Using PBE in VASP, we searched for the biaxial strain in the (010) plane that brings the mean nearest-neighbour distance of SiGe4 (Imma) to 2.449 Å, with a tolerance of 0.002 Å. The calculations could only be carried out at -3, -2, -1 and 0 %, so the answer has to be read from these settings.

A first run at 0 % yielded 2.464 Å. The value obtained so far was too high, and since stretching a crystal usually moves its atoms apart, the search moved to -2 %, which gave 2.433 Å. The last two runs, joined by a straight line, point to about -1.0 %. At -1 %, the nearest setting we could use, the calculation gave 2.448 Å. This lies within the tolerance, so the search ended here after three runs.